We wish to know the pressure at which the lattice parameter c of Li2Cd2AsN (R3m) comes to 19.3995 Å, give or take 0.0400 Å. Calculations with PBEsol, carried out in VASP, will settle the question. The settings at which a run can be made are 0, 5, 10 and 15 GPa, and none besides.

A first calculation at 15 GPa yields 18.8932 Å. As the current value is too low and pressure usually shortens the lattice parameters, the search moves to 5 GPa. This gives 19.4098 Å.

The value is now close enough to 19.3995 Å, and no further runs are needed. If we interpolate between the calculated points, exactly 19.3995 Å corresponds to about 5.20 GPa.